Minimum direct gap of TeSe5 (C2) as a function of pressure

The question is at which pressure the minimum direct gap of TeSe5 (C2) reaches 0.92 eV, within 0.04 eV. I answered it with PBE calculations in VASP. Any run would have to use one of 0, 1.5, 3 and 4.5 GPa.

The first run, at 3 GPa, gives 0.32 eV. That lies below the target. A second run at 4.5 GPa was needed to find the direction. It gives 0.20 eV. The last step moved the result away from the target. 1.5 GPa, on the opposite side, gives 0.51 eV. Still short of the target, though in the right direction. At 0 GPa the result is 0.92 eV. That is within the tolerance, so the search stops here.